# Finding the pressure that gives CdSe (wurtzite) a chosen width of the top valence band

At what pressure does the width of the top valence band of CdSe (wurtzite) reach 2.4 eV, within 0.1 eV? Calculations with PBE in the unnamed code answer this. The choice of setting is limited to -2, -1, 0, 4.2, 18 and 30 GPa.

The first setting tried is 0 GPa. It yields 1.6 eV. The value is too low. One run cannot tell the direction. We try −1 GPa next and get 1.5 eV.

A straight line through the last two runs reaches the target near 8.0 GPa. The nearest available setting is 4.2 GPa, which gives 1.8 eV. By a linear estimate, the target lies at about 14.6 GPa. The closest available setting is 18 GPa, and it gives 2.4 eV. Close enough to the target of 2.4 eV. The search ends after four runs.